Which of the 15 crystals that contain nickel has a Young's modulus of 94 GPa, to within 4 GPa? Calculations with EAM in LAMMPS answer this, taking one candidate at a time. Values of volume per atom for the candidates, from earlier calculations:

```
candidate          volume per atom (Å³)
CoNi2Cu (C2/m)                     11.2
Fe4Ni (I4/mmm)                     11.4
Ni3Ag2 (R-3m)                      13.8
Fe4CoNiPt2 (R3m)                   11.7
FeNi2Mo2 (C2/m)                    13.3
Co2Ni4PdPt (P2/m)                  11.9
FeNiAu2 (P4/mmm)                   14.1
Co3Ni4Pt (P2/m)                    11.3
CoNi2Pd (Cmmm)                     12.1
Fe2NiPt (R3m)                      12.1
NiAu7 (Fm-3m)                      16.3
Ni2Cu7 (P-31m)                     11.7
Fe2CoNi (R3m)                      11.3
Co3NiPd4 (R-3m)                    13.2
Fe7Co5Ni2 (P2/m)                   11.4
```

Rule from earlier results, limited to crystals that contain nickel: a larger volume per atom mostly goes with a lower Young's modulus. This rule guides the choice.

The first run, on Co3NiPd4, yields 162 GPa. The value is above the target, which calls for a larger volume per atom. NiAu7, at 16.3 Å³, gives 94 GPa. The tolerance is met, and this crystal is the one looked for. The search took two runs.